**Search among crystals that contain germanium for a given band gap**

Task: find which of 14 crystals that contain germanium has a band gap of 0.81 eV, within 0.10 eV. The band gap is calculated for one candidate at a time with PBE+D3(BJ) in Quantum ESPRESSO 7.5. The structures were relaxed beforehand with PBEsol. Candidates and their known mean atomic mass:

```json
[
  {"candidate": "GeO2 (P6_422)", "mean atomic mass (u)": 34.9},
  {"candidate": "SiGeSnO6 (P1)", "mean atomic mass (u)": 35.0},
  {"candidate": "CaLi2GeO4 (I-42m)", "mean atomic mass (u)": 23.8},
  {"candidate": "ZnGeAsP (P3m1)", "mean atomic mass (u)": 61.0},
  {"candidate": "GeO2 (C222_1)", "mean atomic mass (u)": 34.9},
  {"candidate": "LaAl2Ge2 (P-3m1)", "mean atomic mass (u)": 67.6},
  {"candidate": "Si2GeSnO8 (P-4m2)", "mean atomic mass (u)": 31.3},
  {"candidate": "Zn2GeSnO6 (R3)", "mean atomic mass (u)": 41.8},
  {"candidate": "Si3GeSnC3 (Cm)", "mean atomic mass (u)": 39.0},
  {"candidate": "Ba6SiGeO10 (I-42m)", "mean atomic mass (u)": 60.3},
  {"candidate": "GeO2 (rutile)", "mean atomic mass (u)": 34.9},
  {"candidate": "Ge2SiN4 (P2_1/m)", "mean atomic mass (u)": 32.8},
  {"candidate": "Li4MgGeO4 (C2/m)", "mean atomic mass (u)": 18.9},
  {"candidate": "SiGeAs2O (Cc)", "mean atomic mass (u)": 53.3}
]
```

Within crystals that contain germanium, candidates with a higher mean atomic mass have mostly shown a smaller band gap in earlier results, which directs the selection.

CaLi2GeO4 comes first and gives 4.36 eV. The result lies above the target, so the search moves to a higher mean atomic mass. SiGeAs2O, at 53.3 u, gives 0.77 eV. This crystal is the match, found after two runs.